We sought to identify which of 12 crystals with the cubic perovskite structure has a lattice parameter a of 3.46 Å, to within 0.07 Å, by calculating the lattice parameter a of one candidate at a time with PBE in VASP 6.6.1. Below, the candidates are listed together with their previously known mean atomic mass.

| candidate | mean atomic mass (u) |
|---|---|
| InPtCl3 | 83.25 |
| YbAuS3 | 93.24 |
| LiBC3 | 10.76 |
| KTaSe3 | 91.39 |
| RbSbCl3 | 62.72 |
| CuBiH3 | 55.11 |
| LiNbO3 | 29.57 |
| SrAgI3 | 115.24 |
| MgPbBr3 | 94.24 |
| NaYbF3 | 50.61 |
| TiSnTe3 | 109.88 |
| SnAsTe3 | 115.29 |

Earlier data for crystals with the cubic perovskite structure suggest that the mean atomic mass and the lattice parameter a vary together: where the mean atomic mass is higher, the lattice parameter a is mostly larger as well. The choice of candidates followed this pattern.

1. KTaSe3 was calculated first, with a lattice parameter a of 5.11 Å.
2. To lower the value, a candidate with a lower mean atomic mass was selected. LiNbO3, with 29.57 u, gave 3.95 Å.
3. Since the value was too high, LiBC3 was calculated next, its mean atomic mass of 10.76 u being lower. The result was 3.42 Å.

This crystal thus satisfies the target of 3.46 Å and concludes the search.